**Following the mean nearest-neighbour distance of Nb2C (CdI2 type) as the pressure changes, up to the target value**

Here the task is to find which pressure gives Nb2C (CdI2 type) a mean nearest-neighbour distance of 2.1609 Å, within 0.0010 Å, and LDA calculations in SIESTA 5.4.2 do the work. What we have to work with is a fixed set of settings, namely 0, 3, 6 and 12 GPa.

Beginning at 0 GPa, the result is 2.1735 Å. What we have so far is too high. Physics helps here: pressure usually brings the atoms closer together. Following that, the next setting is 6 GPa, and it gives 2.1612 Å. That result is within the tolerance, and the search ends.